The search concerned Mg3Al2N4 (C2/c): at which strain along [001] under uniaxial stress would its band gap be 3.01 eV, within 0.01 eV? It was carried out with vdW-DF in SIESTA. The atomic positions and cells had been relaxed with PBE before the present calculations were made. Calculations could be performed at -3, -1.5, 0, +1.5 and +3 %, and at these settings alone.

Starting at 0 %, the calculation gave 2.91 eV. As the result lay below the target and the direction was not yet known, a second run was made at -1.5 %. This gave 2.97 eV. A straight line through the last two runs reached the target at about -2.5 %. The nearest available setting was -3 %, which gave 3.01 eV. This result met the target of 3.01 eV within the tolerance, which ended the search after three runs.